For AlGa3SbP3 (Pmm2), the share of Ga replaced by In that gives a lattice parameter b of 4.0221 Å, within 0.0100 Å, is sought here with r2SCAN in VASP. Calculations can be carried out only at the following settings: 0, 16.7, 66.7, 83.3 and 100 %.

At 66.7 %, the first run gives 4.1104 Å. The result lies above the target, but one run cannot tell which way to move. At 100 %, the second run gives 4.2051 Å.

A straight line through the last two runs reaches the target at about 36 %. The nearest available setting is 16.7 %, which gives 4.0198 Å. Here the result falls within the tolerance, which concludes the search.